We want to find the biaxial strain in the (0001) plane at which AlGaIn2O6 (P-6m2) attains a minimum direct gap of 1.874 eV, to within 0.010 eV. This is done with a series of calculations using PBEsol in VASP 6.6.1. Runs can be made at 0, +1.2, +2.4 and +3.6 %, but not at values in between or beyond these.

A first calculation at 0 % returns 2.107 eV. An extreme setting was used for the first run, and the value it produced is too high. This leaves settings on one side only, and the natural next step is +1.2 %. That run gives 2.020 eV. A straight line through the last two runs reaches the target at about +3.2 %. The nearest available setting is +3.6 %, and there the result is 1.873 eV. This lies within the tolerance of the target, so the search ends here.